We look for the share of S replaced by Te at which Cd4SeS3 (Cm) has a density of 5.223 g/cm³ (to within 0.040 g/cm³), using HSE06 in VASP. Runs can be performed at 0, 33.3, 66.7 and 100 %, but not at any intermediate setting.

The first calculation, at 100 %, yields 5.614 g/cm³. A value that is too high at an end setting leaves only one direction open. Moving that way, we try 33.3 % next and find 5.213 g/cm³. That result meets the target of 5.223 g/cm³ within the tolerance, and we stop after two runs. An interpolation between runs places exactly 5.223 g/cm³ near 35.0 %.